This section finds the biaxial strain in the (0001) plane that gives InAg2AuPd (R3m) a density of 12.48 g/cm³, within 0.02 g/cm³. All runs used PBEsol as implemented in VASP. Only -3.6, -2.4, -1.2 and 0 % are available as settings for the runs.

We started at 0 %. This gives 12.18 g/cm³. It is known that stretching a crystal usually lowers its density. The result so far was too low, so the next setting was −1.2 %. This gave 12.32 g/cm³. A straight line through the last two runs points to about −2.6 %. The run at −2.4 %, the nearest setting, gives 12.47 g/cm³. This is within the tolerance, and the search ends.